Matching a target band gap in BaYSe2F (P4/mmm) by varying the biaxial strain in the (001) plane

The task is set for BaYSe2F (P4/mmm). At which biaxial strain in the (001) plane does its band gap come to 1.91 eV, within 0.01 eV? Calculations with r2SCAN in the unnamed code are used to answer this. Only the settings -3, -2, -1 and 0 % are available for runs.

The starting point is −1 %. There, 1.95 eV is found. This is too high. From one run, the direction is not known. So a second run is made at 0 %. It gives 1.98 eV.

From a linear estimate, the target is expected near −2.3 %. So −2 % is used, as the closest setting. The result is 1.91 eV. This lies within the tolerance of the target. The search is finished after three runs.